To find a crystal with a surface energy of 2.4 J/m², within 0.1 J/m², candidates from a set of 12 films with (11-20) faces are calculated one by one. The calculations use PET-OMAD-S in UPET.

Earlier calculations give the mean nearest-neighbour distance for every candidate, as shown in the following table.

| candidate | crystal structure | film | mean nearest-neighbour distance (Å) |
|---|---|---|---|
| Zr3HfN4(11-20) | P-6m2 | 4.7 Å | 2.09 |
| AlN(11-20) | wurtzite | 4.7 Å | 1.83 |
| ScTiCN(11-20) | R3m | 9.4 Å | 2.03 |
| ZnSiSb2(11-20) | R3m | 8.5 Å | 2.56 |
| SrMg2N2(11-20) | P-3m1 | 5.5 Å | 2.19 |
| GaAl3As4(11-20) | P-3m1 | 9.3 Å | 2.47 |
| Cd3Te2Se(11-20) | P3m1 | 6.7 Å | 2.68 |
| ScVNO(11-20) | R3m | 7.5 Å | 1.98 |
| Li2CdGe2Sn(11-20) | R3m | 4.5 Å | 2.67 |
| TaNbN2(11-20) | P-6m2 | 5.8 Å | 2.09 |
| ScGa2InN4(11-20) | P3m1 | 8.4 Å | 1.96 |
| Al3GaSb2P2(11-20) | R3m | 10.4 Å | 2.46 |

Among films with (11-20) faces, earlier results suggest that the surface energy mostly falls as the mean nearest-neighbour distance rises. The search uses this to choose the next candidate. The search begins with SrMg2N2(11-20), which gives 1.5 J/m². The last result is too low, so a crystal with a smaller mean nearest-neighbour distance is next: ScGa2InN4(11-20), whose mean nearest-neighbour distance is 1.96 Å. It gives 1.4 J/m². Against the rule of thumb, the result moved away from the target with ScGa2InN4(11-20). The mean nearest-neighbour distance does not account for everything, so the search goes on. To bring the result up, the search picks a crystal with a smaller mean nearest-neighbour distance: AlN(11-20) (1.83 Å). It gives 2.4 J/m². It matches the target of 2.4 J/m², so the search ends here.